Search among 10 sheets that contain tin for an electron affinity of 3.24 eV, tolerance 0.07 eV. Method: r2SCAN in VASP, one candidate per run. Geometry relaxation was done with a different method, rev-vdW-DF2, before these calculations. From earlier calculations, the band gap of every candidate is known. It is listed below.

| candidate | form | band gap (eV) |
|---|---|---|
| SnSe | single layer | 1.16 |
| SnO | 4 layers | 1.96 |
| HfSnO3 | 2 layers | 2.91 |
| CdSnP2S6 | 3 layers | 1.85 |
| GeSnSb4Te8 | single layer | 0.69 |
| GeSnS3 | single layer | 2.12 |
| SnSb2Te4 | 2 layers | 0.46 |
| PtSnP2Se6 | 2 layers | 0.95 |
| SnPbO2 | single layer | 2.97 |
| Sn2SeS | single layer | 1.46 |

Earlier results on sheets that contain tin are used here. In that group, the electron affinity is mostly smaller where the band gap is larger. Start: GeSnSb4Te8, with an electron affinity of 4.12 eV. Too high. Next is a crystal with a larger band gap: Sn2SeS, at 1.46 eV. It gives 3.16 eV. Linear estimate from the last two results: band gap near 1.40 eV. Closest remaining candidate: SnSe, at 1.16 eV. Result: 3.28 eV. This is the crystal that was looked for. The search ends after three runs.